## Finding the pressure at which Na2Se (antifluorite) reaches a set minimum direct gap

This search varies the pressure for Na2Se (antifluorite). The target minimum direct gap is 2.12 eV, within 0.01 eV. Each run is a calculation with PBE in FLEUR MaX-R8.1. The structures used here come from a relaxation with PBEsol. That step came first. The available settings are 0, 0.5, 1 and 2 GPa. No other setting can be run.

The first run, at 2 GPa, gives 2.32 eV.

The first run used a setting at one end of the range. Its value was too high. Only settings on one side remain. The next run uses 0.5 GPa. It gives 2.18 eV.

The last two runs define a straight line. It meets the target near -0.14 GPa. The closest setting is 0 GPa, which gives 2.12 eV.

This is close enough. The search stops.